### Finding a crystal of a chosen minimum direct gap among crystals that contain boron

A search is made among 10 crystals that contain boron for a minimum direct gap of 0.796 eV, within 0.100 eV. One candidate at a time is calculated, with r2SCAN in the unnamed plane-wave code. Prior to these calculations, all structures had been relaxed with PBE. Known in advance for all candidates is the mean atomic mass, given in the following table.

| candidate | mean atomic mass (u) |
|---|---|
| AlBN2 (P3m1) | 16 |
| Sc2Al3BN6 (Cm) | 22 |
| YIn2BN4 (I4/mmm) | 48 |
| AlGa3B2P6 (Cm) | 37 |
| AlIn3B2P6 (Cm) | 48 |
| Y2Al3BN6 (Cm) | 29 |
| Al3Ga2BN6 (Cm) | 26 |
| AlBAs2 (R3m) | 47 |
| Al3In2BN6 (Cm) | 34 |
| LiCuB2C2 (P-3m1) | 19 |

Previous results for crystals that contain boron indicate that a higher mean atomic mass mostly comes with a smaller minimum direct gap. Candidates were chosen with this in mind. First candidate: AlBN2. Result: 5.005 eV. Above target, so the next candidate has a higher mean atomic mass: AlIn3B2P6 at 48 u, giving 0.873 eV. The target of 0.796 eV is met by this crystal. The search is complete after two runs.